Tuning the mean nearest-neighbour distance of Ti3Al4W9 (C2) through the biaxial strain in the (001) plane

We want to find the biaxial strain in the (001) plane at which the mean nearest-neighbour distance of Ti3Al4W9 (C2) reaches 2.554 Å, within 0.001 Å. To answer this, we run PBE calculations in VASP 6.6.1. Only the following settings can be computed: -0.8, 0, +0.8 and +1.6 %.

Our starting point is 0 %. There the result is 2.564 Å. The result is too high. Physics helps with the next choice here: stretching a crystal usually moves its atoms apart. Following this, we move to -0.8 %, which gives 2.555 Å. This is within the tolerance, so the search ends here.